Tuning the volume per atom of Si2GeSn3N8 (Pm) through the pressure

At which pressure does the volume per atom of Si2GeSn3N8 (Pm) come to 12.68 Å³, within 0.03 Å³? Calculations with LDA in CP2K answer this. No values are stored for settings other than 0, 2, 4 and 6 GPa.

At 0 GPa, the starting run gives 13.05 Å³.

So far the result is too high, and pressure lowers the volume per atom. This points to 4 GPa as the next setting. It gives 12.69 Å³. Since this lies within the tolerance of the target, no further runs are needed.